At which pressure does the density of Al7NiPt2Ru4 (P4mm) come to 9.300 g/cm³, within 0.010 g/cm³? Calculations with r2SCAN, run in GPAW 26.7.0, are used to settle this. No runs can be made between the listed settings, which are 0, 2, 4 and 6 GPa.

The first run, at 0 GPa, gives 9.213 g/cm³. The value obtained so far is too low. Because pressure raises the density, the search moves to 4 GPa, which gives 9.384 g/cm³. The linear estimate from the last two runs is about 2.0 GPa. Taking the nearest available setting, 2 GPa, the calculation gives 9.300 g/cm³. The result is within the tolerance, so the workflow accepts it and stops the search.